**The strain normal to the plane of LuH2 (fluorite) as a function of biaxial strain in the (111) plane**

The question here: at what biaxial strain in the (111) plane does the strain normal to the plane of LuH2 (fluorite) reach −0.42 %, within 0.04 %? We answer it with PBEsol calculations in VASP 6.6.1. In this set of calculations, runs are possible at -1, -0.5, +0.5 and +1 % and nowhere in between.

A first run at +0.5 % comes out at −0.21 %.

The current value is too high. From physics, a crystal that is stretched in a plane usually gets thinner across it, so the search moves on to +1 %. The result is −0.42 %. This is within tolerance: −0.42 % at +1 %, found in two runs.